We sought the pressure at which the c-axis lattice thermal conductivity at 300 K of La2SO2 (P-3m1) reaches 9.9 W/(m K), within 0.4 W/(m K), using PBEsol calculations in Quantum ESPRESSO 7.5. Runs can be carried out only at 0, 2, 4, 6 and 8 GPa, with no intermediate settings.

A first calculation at 6 GPa gives a value of 15.2 W/(m K). With the value above the target and only one point available, we added a run at 4 GPa, which yields 13.2 W/(m K). According to a linear estimate from the last two runs, the target is reached at about 0.7 GPa. At 0 GPa, the closest available setting, we find 9.1 W/(m K). With the target bracketed by the runs at 0 GPa and 4 GPa, the intermediate setting 2 GPa was tried next and yields 10.9 W/(m K). The search ends without a setting inside the tolerance. The neighbouring settings 0 GPa and 2 GPa give results on either side of 9.9 W/(m K), and of these, 0 GPa is the closer, with 9.1 W/(m K). Linear interpolation between the two gives about 0.9 GPa for the target.